Which of 12 crystals that contain gallium has a band gap of 1.607 eV, within 0.100 eV? We calculate the band gap with RPBE in GPAW 26.7.0, one candidate at a time. The structures used here were relaxed beforehand with PBEsol, another method.

For every candidate, the mean atomic mass is already known. The table lists it.

```
candidate          mean atomic mass (u)
AlGa2InO6 (P-3m1)                  37.7
Ga2PN (P3m1)                       46.1
Ga3InP4 (P-4m2)                    56.0
Al2GaSb3 (Cc)                      81.5
CsGaSeO (Pmm2)                     74.4
GaAuSn (I4mm)                     128.5
LuGaO3 (P6_3/mmc)                  58.5
Ga2InP3 (I-4m2)                    57.9
Ga3AlN4 (Pm)                       36.5
YGaN2 (I4_1/amd)                   46.7
NbCr2Ga (Ama2)                     66.7
Sc2Al3GaN6 (C2/m)                  27.1
```

Earlier results for crystals that contain gallium show that those with a higher mean atomic mass mostly have a smaller band gap. We can use this to guide our choice.

Our first calculation is for GaAuSn, with a result of 0.000 eV. The result is below the target. Following the rule of thumb, we move to a lower mean atomic mass and choose CsGaSeO (74.4 u), which gives 0.000 eV. Too low. The next candidate should have a lower mean atomic mass, so we take Ga3AlN4, at 36.5 u, and get 2.561 eV. From a linear estimate through the last two points, the target lay near a mean atomic mass of 50.6 u. The nearest candidate left was YGaN2, with 46.7 u. Its result was 1.692 eV. This is within the tolerance of the target, so this crystal is the one we were looking for.